We look for the pressure at which ZnSnSb2 (I-42d) has a volume per atom of 30.372 Å³, within 0.200 Å³, using MACE-MPA-0 calculations in MACE. Calculations are available only at the following settings: 0, 1, 2 and 4 GPa.

Starting at 2 GPa, the run gives 30.923 Å³. The value so far is too high. Since pressure lowers the volume per atom, the next run moves to 4 GPa, which gives 29.933 Å³. Between the neighbouring settings 2 GPa and 4 GPa the result passes the target value of 30.372 Å³, but neither lies within the tolerance. The best available setting is 4 GPa, which gives 29.933 Å³. Interpolating linearly puts the target at about 3.1 GPa.